For AlN (zinc blende), the share of Al replaced by Ga is sought at which the band gap equals 1.53 eV to within 0.09 eV. The calculations use PBE in Quantum ESPRESSO. Only the settings 0, 25, 50, 87.5 and 100 % are available for runs.

The search begins at 50 %, with a result of 2.64 eV. This is too high. One run does not show which direction to take, so a second run is made at 0 %. It gives 3.30 eV. The last step led away from the target. Turning to the other side, the run at 87.5 % gives 1.83 eV. The last step did not go far enough. Continuing to 100 % gives 1.57 eV. This agrees with the target of 1.53 eV within the tolerance. The search stops.